Search over pressure for Ga2FeTe4 (P-42m). Goal: lattice parameter c = 5.911 Å within 0.020 Å. Runs: PBE, VASP 6.6.1. Runs are available only at 0, 1.5, 3 and 6 GPa.

At 0 GPa: 6.094 Å.

1.5 GPa was chosen next because pressure usually shortens the lattice parameters and the value so far is too high. It gives 5.990 Å.

Estimate by straight line: 2.6 GPa. Next run at 3 GPa: 5.904 Å.

The result is close enough to 5.911 Å. Search ends.